# Finding the biaxial strain in its plane that gives ZrMoS4 (single layer) a chosen mean nearest-neighbour distance

The target is a mean nearest-neighbour distance of 2.458 Å for ZrMoS4 (single layer), within 0.001 Å, and the variable to adjust is the biaxial strain in its plane. Each run was a calculation with PET-OMat-S in UPET. Only a fixed set of settings was available for the calculations, namely 0, +0.5, +1 and +2 %, so the answer has to be one of these.

The search began with a run at 0 %, giving 2.455 Å. It is known that stretching a crystal usually moves its atoms apart. As the result up to this point was too low, this pointed towards +0.5 %, which gave 2.459 Å. Since this is within the tolerance, the search stopped at this point, having taken two runs.